The aim is the biaxial strain in the (001) plane giving Ga2BP3 (Imm2) a mean nearest-neighbour distance of 2.1534 Å, within 0.0020 Å, found by MACE-MPA-0 calculations in MACE 0.3.16. The computed data cover only the settings -3, -1.5, 0, +1.5 and +3 %.

At 0 % the result is 2.1342 Å. With the current value too low, the search moves to +3 %, because stretching a crystal usually moves its atoms apart. This setting gives 2.1529 Å. This meets the target within the tolerance and concludes the search.